## Pressure as a control parameter for the Fermi velocity of AlIr (CsCl type)

The aim here is to find the pressure at which the Fermi velocity of AlIr (CsCl type) equals 4.918 ×10⁵ m/s to within 0.010 ×10⁵ m/s. The calculations use LDA as implemented in SIESTA 5.4.2. Calculations are available only at 0, 1.5, 3 and 6 GPa.

Beginning at 0 GPa, the calculation returns 4.701 ×10⁵ m/s. A value that is too low at the extreme setting of the range leaves only one direction open. The search continued with 1.5 GPa and obtained 4.756 ×10⁵ m/s. A linear estimate from the last two runs places the target near 5.9 GPa. The closest setting that can be used is 6 GPa, and it yields 4.917 ×10⁵ m/s. This satisfies the tolerance around the target 4.918 ×10⁵ m/s, and the search concludes after three runs.